For NaTaO3 (cubic perovskite), we look for the pressure that gives a volume per atom of 11.553 Å³ (within 0.040 Å³). Calculations with LDA in GPAW will tell us. Keep in mind that we cannot pick any setting we like. Runs exist for 0, 4, 8 and 16 GPa and nothing else.

The first run is at 0 GPa. It gives 11.947 Å³. So far the value is too high. Since pressure lowers the volume per atom, the search moves to 4 GPa. That run gives 11.739 Å³. Draw a straight line through the last two runs. It reaches the target at about 7.6 GPa. The nearest available setting is 8 GPa. It gives 11.550 Å³. This is within the tolerance, and the search ends. In total we made three runs.